We run UPET 0.3.1 with PET-MAD-S 1.6 on ZrN (rock salt) and change the share of Zr replaced by Nb until the volume per atom lands on 12.2 Å³, within 0.1 Å³. The runs are limited to 0, 25, 50, 75 and 100 %, and nothing in between.

Our first try is at 100 %, and it comes out at 10.8 Å³. Starting at an end of the range, we get a value that is too low. That leaves one direction to search in. 50 % comes next and gives 11.5 Å³. That step goes the right way but not far enough, so we push on to 25 %, which gives 11.8 Å³. The value moves toward the target without reaching it. We step further to 0 % and get 12.2 Å³. That is within the tolerance, so we stop here after four runs.